## Search over biaxial strain in the (100) plane for a specified volume per atom of HfPbO3 (Amm2)

We require the biaxial strain in the (100) plane that brings the volume per atom of HfPbO3 (Amm2) to 14.394 Å³ (tolerance 0.040 Å³). Runs were made with MACE at the MACE-MPA-0 level. The settings that can be calculated are -1.2, 0, +1.2 and +2.4 %. Values in between cannot be run.

The initial run was made at 0 % and gave 14.620 Å³.

The result stands too high, and stretching a crystal usually gives it more volume. On that basis -1.2 % is chosen next and gives 14.385 Å³. That is close enough to the target, and the search stops at this point.